The task: find the biaxial strain in the (001) plane that gives ScCu2 (I4/mmm) a density of 6.17 g/cm³, within 0.01 g/cm³. We calculate with PBE in GPAW 26.7.0. The runs exist for -1.6, -0.8, 0, +0.8 and +1.6 %, and for no other settings.

At 0 % the calculation gives 6.21 g/cm³. Physics points the way here: stretching a crystal usually lowers its density. With the value too high, we pick +1.6 %. The result is 6.10 g/cm³. The linear estimate from the last two runs is about +0.58 %. The nearest setting we can use is +0.8 %. The result is 6.16 g/cm³. This lies within the tolerance of the target, so the search ends.